Locating the strain along [1-100] under uniaxial stress that yields the required density in WMo3N4 (P-6m2)

Runs with SevenNet-0 in SevenNet 0.13.0 are used to determine the strain along [1-100] under uniaxial stress at which WMo3N4 (P-6m2) has a density of 10.590 g/cm³, within 0.005 g/cm³. Results can only be obtained for 0, +1, +2 and +3 %.

The search begins at 0 %, which gives 10.688 g/cm³. At this stage the result is too high. It is known that stretching a crystal usually lowers its density, so the search moved to +2 %, which gave 10.623 g/cm³. A straight line through the last two runs reaches the target at about +3.0 %. The nearest available setting is +3 %, which gives 10.590 g/cm³. That is close enough to the target of 10.590 g/cm³, and the search stops after three runs.